The task is to find the strain along [001] under uniaxial stress at which AlGa3O6 (Cm) has a band gap of 2.29 eV. A deviation of 0.01 eV is allowed. Each run is a calculation with PBEsol, done in SIESTA 5.4.2. Structure relaxation was done earlier, with PBE. Calculations are available only at -1.5, -0.75, 0, +0.75 and +1.5 %.

Start with 0 %. The calculation returns 2.26 eV. Too low. With one point we cannot tell which way to move. So we try +1.5 %. The result is 2.20 eV.

By a linear estimate, the target is reached at about -0.75 %. We take -0.75 %, the nearest setting. The run gives 2.29 eV. This is within the tolerance, so the search ends.

The table below lists all runs described above, in the order in which they were made.

| strain (%) | band gap (eV) |
|---|---|
| 0 | 2.26 |
| 1.5 | 2.20 |
| -0.75 | 2.29 |